# ScNbPb2O6 (Pmm2): setting the uniaxial stress by strain along [010] under uniaxial stress

Target: a uniaxial stress of -2.8 GPa for ScNbPb2O6 (Pmm2), within 0.3 GPa. The setting varied is strain along [010] under uniaxial stress, and each run uses PBEsol in VASP 6.6.1. The choice of setting is confined to -1.6, -0.8, +0.8 and +1.6 %.

The first run, at +0.8 %, gives 1.4 GPa. So far the value is too high. It is known that more stretching needs more tensile stress. Accordingly, -1.6 % is tried next and gives -2.7 GPa. This is within the tolerance, so the search ends.